We look for a crystal with a mean nearest-neighbour distance of 2.685 Å within 0.030 Å among 12 crystals that contain indium. Each candidate gets its own r2SCAN calculation in VASP 6.6.1.

The candidates and their known mean atomic masses:

\begin{tabular}{lrr}
\hline
candidate & structure & mean atomic mass (u) \\
\hline
YSc2In2N5 & Amm2 & 48 \\
InPbI3 & Cmcm & 141 \\
In4CdP4Se & R3m & 77 \\
AlIn2Si3C3N3 & P31m & 35 \\
In2TeN & R-3m & 93 \\
AlIn5P6 & Cm & 66 \\
AlInO3 & I4/mcm & 38 \\
InIrAs & half-Heusler & 127 \\
Y3InN4 & C2/m & 55 \\
Ga2InSbAs2 & I-4m2 & 88 \\
BeIn2P2S & P-6m2 & 55 \\
Al2In5As5P2 & R3m & 76 \\
\hline
\end{tabular}

Among crystals that contain indium, a higher mean atomic mass mostly goes with a larger mean nearest-neighbour distance, according to earlier results. This guides our choice of candidates.

1. We start with InPbI3, which gives 3.276 Å.
2. Too high, so we turn to a lower mean atomic mass and pick Ga2InSbAs2 (88 u). The result is 2.547 Å.
3. Fitting a straight line to the last two results places the target at a mean atomic mass of about 98 u. In2TeN, at 93 u, is the closest of those left, and its result is 2.630 Å.
4. The value lies below the target, so the next candidate has a higher mean atomic mass: InIrAs at 127 u, giving 2.679 Å.

This meets the target 2.685 Å, so this crystal is the one we look for. The search ends after four runs.